# Which share of Ge replaced by Sn puts the lattice parameter a of GeSiC2 (P-6m2) where we want it

The question is at which share of Ge replaced by Sn the lattice parameter a of GeSiC2 (P-6m2) reaches 3.358 Å, within 0.020 Å. I answered it with rVV10 calculations in the unnamed plane-wave code. The choice is limited to 0, 33.3, 66.7 and 100 %, so any answer has to be one of those.

Starting at 100 %, the run gives 3.404 Å.

Too high on the first try, and that try was already at one end of the range. So the remaining candidates all lie on one side, and the next run uses 66.7 %, giving 3.323 Å.

This is a case where the available settings are simply too coarse. The results for the neighbours 66.7 % and 100 % bracket 3.358 Å, but neither is within tolerance. The nearest is 66.7 %, at 3.323 Å. A straight-line interpolation between the two suggests about 81 %.